Task: determine the biaxial strain in the (0001) plane for which the mean nearest-neighbour distance of LuSi2 (P6/mmm) equals 2.591 Å to within 0.001 Å, using PBE calculations in CP2K 2026.2. Restrict the search to 0, +0.5, +1 and +1.5 %, since these are the only settings at which runs can be carried out.

The first run, at 0 %, gives 2.581 Å. The value so far is too low. Since stretching a crystal usually moves its atoms apart, the next setting to try is +1 %, which gives 2.600 Å. A straight line through the last two runs reaches the target at about +0.53 %. The nearest available setting is +0.5 %, which gives 2.591 Å. This is within the tolerance of the target, so the search ends here.

The runs described above are collected in the following table, in the order they were performed.

| strain (%) | mean nearest-neighbour distance (Å) |
|---|---|
| 0 | 2.581 |
| 1 | 2.600 |
| 0.5 | 2.591 |